The aim is the biaxial strain in the (001) plane that brings the mean nearest-neighbour distance of TaNb2N3 (Pmn2_1) to 2.219 Å within 0.001 Å. The calculations use PET-OMAD-S in UPET. Calculations are available only at -1.6, -0.8, 0, +0.8 and +1.6 %.

Starting at −0.8 %, we obtain 2.199 Å.
The value so far is too low. Since stretching a crystal usually moves its atoms apart, the next run used 0 %, which gave 2.207 Å.
Since the last step approached the target without reaching it, we go further, to +0.8 %, and obtain 2.214 Å.
A straight line through the two most recent points meets the target near +1.37 %. The run at +1.6 %, the nearest possible setting, yields 2.219 Å.
With this, the search for 2.219 Å is complete after four runs.